## Biaxial strain in the (0001) plane as a handle on the volume per atom of ScFeBi2O6 (R3)

For ScFeBi2O6 (R3), the task is to tune the biaxial strain in the (0001) plane until the volume per atom is 13.39 Å³ to within 0.04 Å³. The calculations were done with PBE in GPAW. Only -2, -1, 0, +1 and +2 % are available as settings for the runs, so intermediate values can't be checked directly.

At +2 %, the first calculation comes out at 13.99 Å³.

The current value is too high, and stretching a crystal usually gives it more volume. That makes +1 % the sensible next step. It gave 13.78 Å³.

Drawing a straight line through the last two results puts the target at roughly -0.9 %. The closest available setting, -1 %, gives 13.40 Å³.

That's within the tolerance, so the search is done.